Calculations with MACE at the MACE-MPA-0 level are employed to determine the biaxial strain in the (001) plane at which the mean nearest-neighbour distance of NbAl3 (I4/mmm) equals 2.71 Å within 0.01 Å. Calculations are available only at 0, +0.75, +1.5 and +2.25 %, so the answer has to be drawn from these settings.

The first run, at 0 %, gives 2.67 Å.

The result so far was too low, and since stretching a crystal usually moves its atoms apart, the next run used +1.5 %, which gave 2.71 Å.

This value is within the tolerance of the target, so no further runs were needed, and the search was complete after two runs.